# Screening of films that contain nitrogen by band gap

The question addressed was which of 13 films that contain nitrogen would have a band gap of 1.17 eV with a tolerance of 0.10 eV. Calculations with PBEsol in Quantum ESPRESSO were performed on one candidate at a time.

Previously calculated values of the mean nearest-neighbour distance for the candidates were as follows.

\begin{tabular}{lrrr}
\hline
candidate & crystal structure & film & mean nearest-neighbour distance (Å) \\
\hline
MgSiN2(110) & I-42d & 8.1 Å & 1.79 \\
Ti2NCl(10-10) & P-3m1 & 5.3 Å & 2.21 \\
In2PN(11-20) & P3m1 & 7.6 Å & 2.21 \\
Zn2NCl(010) & Pna2\_1 & 3.6 Å & 1.93 \\
ScN(110) & rock salt & 7.9 Å & 2.14 \\
WMo3N2(100) & Imm2 & 4.2 Å & 2.08 \\
MgZnNF(11-20) & P-6m2 & 7.0 Å & 1.94 \\
ZrHf5N6(100) & C2/m & 13.5 Å & 2.20 \\
AlBN2(100) & Pmn2\_1 & 9.9 Å & 1.61 \\
YAl2InN4(11-20) & R3m & 6.3 Å & 2.01 \\
Zr2CN(10-10) & R-3m & 5.7 Å & 2.09 \\
B4PN3(11-20) & P3m1 & 4.0 Å & 1.54 \\
Sc5GaN6(010) & C2/m & 14.1 Å & 2.13 \\
\hline
\end{tabular}

Earlier results for films that contain nitrogen showed that those with a larger mean nearest-neighbour distance mostly had a smaller band gap, and this guided the choice of candidates.

1. The first calculation, for WMo3N2(100), yielded 0.00 eV.
2. Being too low, the result led to the choice of MgSiN2(110), a crystal with a smaller mean nearest-neighbour distance of 1.79 Å, which yielded 2.54 eV.
3. A linear estimate based on the last two results gave a mean nearest-neighbour distance of about 1.95 Å. The candidate MgZnNF(11-20), with 1.94 Å, was closest and resulted in 1.43 eV.
4. A straight line through the last two results put the target at a mean nearest-neighbour distance of about 1.98 Å. Of the candidates left, YAl2InN4(11-20) came nearest, at 2.01 Å, and it gave 0.53 eV.

The search ended without a match. The results so far, together with the rule that guided the search, placed the mean nearest-neighbour distance of the wanted crystal between 1.94 Å and 2.01 Å, but none of the untried candidates had a mean nearest-neighbour distance in that range. The closest result was that of MgZnNF(11-20), at 1.43 eV.